# Finding the biaxial strain in the (0001) plane that gives Si4SnC5 (P3m1) a chosen mean nearest-neighbour distance

The aim is a mean nearest-neighbour distance of 1.938 Å for Si4SnC5 (P3m1), within 0.001 Å, and the setting to vary is the biaxial strain in the (0001) plane. Each run is a GFN1-xTB calculation in tblite 0.8.0. For this question I work with the settings -0.8, 0, +0.8 and +1.6 % only, because those are the ones at which a run can be done.

At -0.8 % I obtain 1.929 Å. The current result is too low. I use the fact that stretching a crystal usually moves its atoms apart, so 0 % is the natural next step. It gives 1.934 Å. The linear estimate from the last two runs is about +0.64 %. The nearest setting I can use is +0.8 %, and there I obtain 1.938 Å. That meets the target 1.938 Å within the tolerance, and I stop.